# Screening crystals of space group Cm that contain tungsten for a given mean nearest-neighbour distance

Which of 11 crystals of space group Cm that contain tungsten has a mean nearest-neighbour distance of 2.41 Å, within 0.03 Å? The mean nearest-neighbour distance is calculated with PBEsol in the unnamed plane-wave code, one candidate at a time. For all candidates, the mean atomic mass is known in advance. It is given below.

| candidate | mean atomic mass (u) |
|---|---|
| Cr2WMo5N8 | 54.98 |
| VW4Si7Ge3 | 80.05 |
| TaW2Si3Ge3 | 94.53 |
| Hf5Cr2WN8 | 80.77 |
| W5Si6Ge4 | 91.88 |
| TaW4Si7Ge3 | 88.72 |
| NbW4Si7Ge3 | 82.85 |
| Ta5WN6 | 97.72 |
| Ti2VWO8 | 38.21 |
| CrFe10W | 66.19 |
| WGeO5 | 48.07 |

Earlier results for crystals of space group Cm that contain tungsten show that those with a higher mean atomic mass mostly have a larger mean nearest-neighbour distance. This guides the choice of candidate.

For Ti2VWO8, the first candidate, the mean nearest-neighbour distance is 1.86 Å.

Too low. The next candidate should have a higher mean atomic mass. CrFe10W, at 66.19 u, gives 2.39 Å.

This meets the target of 2.41 Å, so the search ends here.